### Matching a required minimum direct gap within a set of crystals that contain germanium

Among 9 crystals that contain germanium, one is sought whose minimum direct gap equals 4.565 eV within 0.200 eV. The candidates are calculated one after the other with PBE0 in VASP. The geometries used here come from a relaxation carried out beforehand with PBEsol.

The following table gives the mean atomic mass of all candidates, as known beforehand.

```
candidate,mean atomic mass (u)
Na2HgGeO4 (Pmm2),47.90
CsRbGe2Br6 (Pm),84.31
Si3Ge3N8 (R3),29.59
Mg4SiGeO8 (F-43m),23.28
ZrTiGe2O6 (I4mm),38.03
GeSnO3 (cubic perovskite),47.87
Si3Ge3N8 (P-6),29.59
Hf3Ge3N8 (R3),61.82
ZnAu2GeS4 (I-42m),82.52
```

The choice is guided by earlier results for crystals that contain germanium: where the mean atomic mass is higher, the minimum direct gap mostly takes a smaller value.

1. Starting with GeSnO3, the calculated minimum direct gap is 4.229 eV.
2. The result lies below the target. The next choice is therefore ZrTiGe2O6, whose mean atomic mass of 38.03 u is lower. Its result is 4.441 eV.

The search is thus complete: this crystal meets the requirement within the tolerance.